We search 12 crystals of space group Pm for one with an effective electron mass of 0.20 mₑ, within 0.04 mₑ, and calculate each candidate in turn with PBEsol in SIESTA. We take the structures from an earlier relaxation with r2SCAN. We start from the minimum direct gap of each candidate, which earlier calculations provide. These values appear in the table below.

| candidate | minimum direct gap (eV) |
|---|---|
| ZnGa2In2CdO8 | 0.90 |
| Cd2Ag4GeSnS8 | 0.54 |
| Nb2SbPO10 | 1.33 |
| NaLiSc2Hf4O12 | 4.00 |
| Hf2SiPbO8 | 1.27 |
| TaNb2AsO10 | 2.00 |
| Sc3AlN4 | 1.58 |
| MgZnGa2In2O8 | 1.71 |
| Y3AlN4 | 1.78 |
| Sc2AlIn3N6 | 1.74 |
| Si3Ge2SnN8 | 2.66 |
| AlIn3N4 | 0.44 |

Earlier results for crystals of space group Pm suggest a rule of thumb. If the minimum direct gap is larger, the effective electron mass is mostly larger as well, and this steers the search.

1. The first candidate is Nb2SbPO10, and its effective electron mass comes out as 0.75 mₑ.
2. We need a lower result, so we take AlIn3N4, with a smaller minimum direct gap of 0.44 eV. The calculation gives 0.08 mₑ.
3. From the last two points, a straight line gave about 0.60 eV for the minimum direct gap at the target. Cd2Ag4GeSnS8, with 0.54 eV, was nearest among those left and gave 0.11 mₑ.
4. We need a higher result, so we take ZnGa2In2CdO8, with a larger minimum direct gap of 0.90 eV. The calculation gives 0.16 mₑ.

This is the crystal we look for, and no further candidates are needed.